The aim is to find the biaxial strain in the (001) plane at which the density of Al4Co2RhRu (I4/mmm) reaches 6.999 g/cm³, within 0.009 g/cm³. This is determined by calculations with SevenNet-l3i5 in SevenNet. Calculations are available only at the following settings: -1.5, -0.75, 0, +0.75 and +1.5 %.

The first run, at 0 %, gives 7.052 g/cm³. The present value is too high. As stretching a crystal usually lowers its density, the appropriate next setting is +1.5 %. The calculation at this setting gives 6.954 g/cm³. The straight line through the two latest results crosses the target at about +0.81 %. Accordingly, the next run is made at +0.75 %, the closest available setting. It gives 7.004 g/cm³. The result matches the target within the tolerance, and the workflow stops after three runs.